On the strain along [110] under uniaxial stress required for a prescribed mean nearest-neighbour distance of SrSn2PbO6 (I-42m)

Calculations with PBE in VASP are used to find the strain along [110] under uniaxial stress at which the mean nearest-neighbour distance of SrSn2PbO6 (I-42m) is 2.191 Å, within 0.001 Å. Within the present scheme, calculations are possible exclusively at -1.5, -1, -0.5 and 0 %.

The initial run is made at 0 % and yields 2.195 Å. The current value is too high. It is known that stretching a crystal usually moves its atoms apart. The search therefore moves to -1 %, which yields 2.188 Å.

From a linear estimate based on the last two runs, the target lies at about -0.57 %. The next run is therefore made at -0.5 %, the nearest available setting, and gives 2.191 Å. This value meets the target of 2.191 Å within the tolerance, and no further run is needed.